For TiGeO4 (Cmmm), the volume per atom is to be brought to 10.189 Å³, within 0.030 Å³, by choosing the biaxial strain in the (100) plane. Calculations with PET-MAD-S 1.6 in UPET at different settings settle the question. Calculations are available only at -2, -1, 0, +1 and +2 %, so the answer has to be chosen from among these settings.

The first run, at 0 %, gives 9.883 Å³. The result up to now is too low. It is known that stretching a crystal usually gives it more volume, so the setting should be changed in that sense, and we therefore try +1 %, obtaining 10.040 Å³.

Taking the last two runs as points on a straight line puts the target at roughly +1.9 %. Running at +2 %, as near to that as the settings allow, gives 10.201 Å³. With this result inside the tolerance, the search is finished.